# Which of the crystals of three elements reaches the wanted mean nearest-neighbour distance

The aim here is to find which of 12 crystals of three elements has a mean nearest-neighbour distance of 1.9399 Å within 0.0400 Å, calculating the mean nearest-neighbour distance with PBE in VASP for one candidate at a time. The mean atomic mass, already known for each candidate, is listed in the following table.

\begin{tabular}{lrr}
\hline
candidate & structure & mean atomic mass (u) \\
\hline
Pb3TeSe2 & C2/c & 151.2 \\
Ti3NbSi4 & Pm & 43.6 \\
Al2SiO5 & Cmcm & 20.3 \\
Ag2AuSb & P3m1 & 133.6 \\
CoNi2Ru & F-43m & 69.3 \\
Ga4InSb5 & Imm2 & 100.3 \\
Pt4SiGe & Pmmn & 146.8 \\
ZrTeO & P2\_13 & 78.3 \\
TaNb3Si8 & C222 & 57.0 \\
Nb3CN2 & Immm & 53.1 \\
LaH2Cl & P6/mmm & 44.1 \\
K2NaCl3 & I4/mmm & 34.6 \\
\hline
\end{tabular}

Earlier results for crystals of three elements show that those with a higher mean atomic mass mostly have a larger mean nearest-neighbour distance, and this guided the choice of candidates. The first calculation, for Pb3TeSe2, gives a mean nearest-neighbour distance of 3.1172 Å. To bring the value down, the search moves to a lower mean atomic mass and takes Al2SiO5 (20.3 u), which gives 1.7927 Å. The two most recent results, joined by a straight line, point to a mean atomic mass near 34.8 u, and K2NaCl3, with 34.6 u the closest of those left, gives 2.9762 Å. Taken together, the results so far and the rule guiding the search place the sought crystal at a mean atomic mass between 20.3 u and 34.6 u. None of the untried candidates falls in that interval, so the search ends here without a match. The nearest result was that of Al2SiO5, at 1.7927 Å.